We search among 11 indium vacancies for one whose defect formation energy equals 2.715 eV to within 0.200 eV. Each candidate is calculated in turn, using PET-OMat-S in UPET. From earlier calculations, we know the outward shift of the neighbours of each candidate. The values are collected in the table below.

| candidate | crystal structure | defect | mean outward shift of neighbours (Å) |
|---|---|---|---|
| AlIn3O6 | R3 | In vacancy (site 1 of 3), cell of 39 atoms | 0.2 |
| ZnIn2S4 | – | In vacancy (4-fold site), sheet, cell of 27 atoms | -0.2 |
| In3SbAsP | Cm | In vacancy (next to 2 As, 1 P and 1 Sb), cell of 35 atoms | -0.4 |
| GaInAs2 | R3m | In vacancy, cell of 27 atoms | -0.4 |
| Ba4In2Te2S5 | P4/mbm | In vacancy, cell of 25 atoms | -0.3 |
| MgIn2S4 | spinel | In vacancy, cell of 27 atoms | 0.2 |
| Sc2AlInN4 | Pmm2 | In vacancy, cell of 31 atoms | 0.0 |
| In7Sb2As5 | Immm | In vacancy (site 3 of 4), cell of 27 atoms | 0.0 |
| ZnIn2O4 | spinel | In vacancy, cell of 27 atoms | 0.2 |
| AlIn3N4 | P3m1 | In vacancy (site 1 of 3), cell of 31 atoms | 0.2 |
| Sc3In2N5 | R-3m | In vacancy, cell of 29 atoms | 0.1 |

The choice of candidates is guided by what earlier results show for indium vacancies, namely that those with a larger outward shift of the neighbours mostly have a higher defect formation energy. Taking the In vacancy in AlIn3O6 first, we obtain 7.790 eV. Because the last value is too high, the next candidate should have a smaller outward shift of the neighbours. The In vacancy in In3SbAsP, at -0.4 Å, is chosen and yields 2.832 eV. This crystal is therefore the one the search was looking for.